Here's the question. At what shear strain between [100] and [001] does the band gap of Al3Ga3AsP5 (P1) reach 2.06 eV, within 0.02 eV? We answer it with HSE06@PBE calculations in GPAW 26.7.0. The geometries here were relaxed with PBE first. These calculations used them as they were. We can't pick any setting we like. We can run at 0, +1.5, +3 and +4.5 %, and only there.

Start with +1.5 %. It comes out at 2.17 eV. That's too high. One run doesn't tell us which way to go. So we try +4.5 % next. It gives 1.93 eV. The straight line through the last two results reaches the target near +2.9 %. So next is +3 %, the closest we have. That gives 2.07 eV. That is close enough to 2.06 eV. The search is done after three runs.